## Choosing the biaxial strain in the (001) plane that gives GeSn (zinc blende) its target in-plane stress

The in-plane stress of GeSn (zinc blende) is to be brought to 1.82 GPa, within 0.20 GPa, by choosing the biaxial strain in the (001) plane. Each run is an r2SCAN calculation in VASP. The runs are restricted to -3, -1.5, +1.5 and +3 %, and no other settings are available.

At +3 % the result is 2.53 GPa. So far the result is too high, and more stretching needs more tensile stress. This points to -1.5 %, where we obtain -1.52 GPa. The results at -1.5 % and +3 % bracket the target. At +1.5 %, between them, we obtain 1.33 GPa. So no available setting reaches 1.82 GPa within the tolerance: +1.5 % and +3 % are neighbours whose results lie on either side of it. We settle on +1.5 %, the closer of the two, with 1.33 GPa. By linear interpolation the target corresponds to about +2.1 %.

All the runs mentioned so far are given in the table below, in the order of calculation.

```
strain (%)  in-plane stress (GPa)
3                            2.53
-1.5                        -1.52
1.5                          1.33
```